**Searching crystals that contain oxygen for a target volume per atom**

The target is a volume per atom of 11.591 Å³, within 0.300 Å³, and the candidates are 11 crystals that contain oxygen. Calculations with SCAN in GPAW are run for one candidate after another.

Each candidate's mean atomic mass is already known. The table below lists these values.

| candidate | structure | mean atomic mass (u) |
|---|---|---|
| MgZn3O4 | Pm-3m | 35.6 |
| CsNbO3 | P4mm | 54.8 |
| BaTiO3 | Amm2 | 46.6 |
| ZnO | zinc blende | 40.7 |
| NaCoO2 | R-3m | 28.5 |
| YNbO4 | P-4m2 | 41.0 |
| MgZnO2 | P4/mmm | 30.4 |
| BaHgO2 | R-3m | 92.5 |
| BeO | wurtzite | 12.5 |
| K2TaNbO6 | R3m | 44.8 |
| SnO2 | P4_2/mnm | 50.2 |

Among crystals that contain oxygen, a higher mean atomic mass has mostly gone with a larger volume per atom in earlier results. This trend guides the choice of candidates. The first calculation is for CsNbO3. Its volume per atom comes out as 17.788 Å³. Since the value is too high, a candidate with a lower mean atomic mass is chosen next. This is NaCoO2, whose mean atomic mass is 28.5 u, and its result is 9.321 Å³. From the last two points, a straight line predicts a mean atomic mass of roughly 35.6 u. The nearest remaining crystal is MgZn3O4, with 35.6 u. It yields 9.585 Å³. The result is below the target. The search therefore moves to a crystal with a higher mean atomic mass, K2TaNbO6 (44.8 u), which gives 12.769 Å³. The last two results, joined by a straight line, meet the target at a mean atomic mass of about 41.4 u. Of the remaining crystals, YNbO4 (41.0 u) is closest. It gives 11.393 Å³. With this result inside the tolerance, the crystal is identified, and the workflow stops after five runs.